Goal: find which of 12 crystals of space group Cmm2 has a formation energy of 0.743 eV/atom, within 0.030 eV/atom. We calculate the formation energy one candidate at a time with LDA in CP2K. Below is the mean nearest-neighbour distance per candidate, as found in earlier calculations.

```
candidate	mean nearest-neighbour distance (Å)
Si2Ge3Pb2C	2.24
CdSn5Se6	2.82
Al2Ga2SbAs3	2.47
AlGaIn2As2P2	2.43
MgSn5Se6	2.78
AlIn3As2P2	2.46
Al3GaSb2As2	2.51
Si5Sn2Pb	2.45
Si5GeSn2	2.42
Ge2Sn3C3	1.97
Al7CoCu4	2.38
GaB3Sb2P2	2.12
```

Earlier work on crystals of space group Cmm2 suggests a rule of thumb: where the mean nearest-neighbour distance is larger, the formation energy is mostly lower. We follow it here.

Run 1 is Si2Ge3Pb2C, and the formation energy comes out as 0.420 eV/atom. Too low, so we chose Ge2Sn3C3, with a smaller mean nearest-neighbour distance of 1.97 Å. It gives 0.764 eV/atom. Ge2Sn3C3 does it, with 0.764 eV/atom. That is two runs in total.